**Determination of the pressure that gives Cu3Au (Cu3Au type) a specified mean nearest-neighbour distance**

For Cu3Au (Cu3Au type), the pressure is sought at which the mean nearest-neighbour distance equals 2.626 Å within a tolerance of 0.002 Å. The mean nearest-neighbour distance is calculated with EAM using LAMMPS. Calculations are available only at 0, 4, 8 and 12 GPa.

The search begins at 0 GPa, where the result is 2.641 Å.

The value obtained so far is too high. Since pressure usually brings the atoms closer together, the next setting is 4 GPa, which gives 2.625 Å.

This lies within the tolerance, and no further runs are required.

Interpolated between the calculated points, exactly 2.626 Å would be attained at about 3.75 GPa.